At which thickness of a hydrogen-capped film with (110) faces does the electron affinity of SiC (zinc blende) come to 2.73 eV, within 0.04 eV? We run HSE06@PBE calculations in GPAW 26.7.0 to find out. A relaxation with PBEsol provides the crystal structures for these calculations. At present the workflow accepts just the settings 6.2, 9.3, 12.3 and 15.4 Å.

We begin with a run at 12.3 Å, which gives 2.94 eV. Too high so far. To learn which way to go, we add a run at 6.2 Å, which gives 2.35 eV. With the target bracketed by 6.2 Å and 12.3 Å, we choose 9.3 Å next and obtain 2.73 eV. This lies within the tolerance, and the search closes after three runs.